PBEsol calculations in Quantum ESPRESSO 7.5 are used to find the biaxial strain in the (001) plane that gives TiSi2C3 (I-4m2) a c-axis lattice thermal conductivity at 300 K of 52.55 W/(m K). A result within 0.30 W/(m K) counts as a match. Runs are available only at -1, -0.5, 0, +0.5 and +1 %.

First run: 51.04 W/(m K) at 0 %. The value lies below the target. A second point is needed. At -1 %, the result is 47.22 W/(m K). The next setting comes from a straight line through the last two runs, which gives about +0.40 %. The nearest available choice is +0.5 %. The run there gives 52.52 W/(m K). That is within the allowed distance from 52.55 W/(m K). The search is complete.